Calculations with PET-OMat-S+D3(BJ) in UPET are used to answer one question: at which biaxial strain in the (100) plane does Zr2SiGeO8 (I-4) reach a strain normal to the plane of 1.8 %, within 0.2 %? Runs can only be made at -2, -1, +1 and +2 %.

A first calculation at -1 % gives 0.8 %. Here the result is too low. Since a crystal that is stretched in a plane usually gets thinner across it, we can tell where to look rather than guess. The next run uses -2 %, and it yields 1.7 %. This is within the tolerance of the target, so the search ends after two runs.